The question here is at which biaxial strain in the (001) plane the volume per atom of ZnCd2Pt (P4/mmm) reaches 16.868 Å³, within 0.020 Å³. We answer it with PBEsol calculations in VASP. Keep in mind that runs are possible only at -3.6, -2.4, -1.2 and 0 %, and at no other setting.

At 0 %, our first calculation comes out at 17.215 Å³. Here the physics tells us where to go: stretching a crystal usually gives it more volume. Our value is too high, so we step to −1.2 % and get 17.030 Å³.

A straight line through the last two runs reaches the target at about −2.3 %. The nearest setting we can use is −2.4 %, and it gives 16.880 Å³. This result is close enough to the target of 16.868 Å³, which ends the search.

Every run mentioned so far appears in the table below, earliest first.

```
strain (%)  volume per atom (Å³)
0                         17.215
−1.2                      17.030
−2.4                      16.880
```